## Finding the biaxial strain in the (001) plane at which NbW2MoTe3S5 (Pm) reaches a target density

Here is how I found the biaxial strain in the (001) plane at which NbW2MoTe3S5 (Pm) has a density of 7.61 g/cm³, to within 0.02 g/cm³. All runs were done with rev-vdW-DF2 in VASP. I should add that I can only run the calculations at -3, -2, -1 and 0 % and at nothing in between.

My starting point was -1 %, and the result there was 7.38 g/cm³.

Since the value was too low and stretching a crystal usually lowers its density, the sensible next step was -3 %. It gave 7.60 g/cm³. Since this lies within the tolerance, the search was complete after two runs.